This section follows a search among 9 crystals of space group P2/m for a density of states near the Fermi level of 1.008 states/eV per atom, within 0.030 states/eV per atom, in which the candidates are calculated one at a time with optB88-vdW in VASP. Before these calculations were made, the structures had been relaxed with a different method, PBEsol. The table below lists the mean atomic mass, already known, for each of the candidates.

```
candidate	mean atomic mass (u)
MnCoNi2	57.8
CoNi2Cu	60.0
ZrNb7	92.7
Ti4Si3Ge	43.5
ScVMo2	71.9
CoNi2Pd	70.7
CoCuAg2	84.6
CoNi2Pt	92.8
NiCuSe2S2	57.4
```

Among crystals of space group P2/m, a higher mean atomic mass has mostly gone together with a higher density of states near the Fermi level in earlier results. The search makes use of this tendency.

Taking ZrNb7 as the first candidate, we obtain a density of states near the Fermi level of 1.567 states/eV per atom. As the last result is too high, we move to ScVMo2, whose mean atomic mass is lower at 71.9 u, and obtain 1.019 states/eV per atom. With this value inside the tolerance, the crystal in question has been found.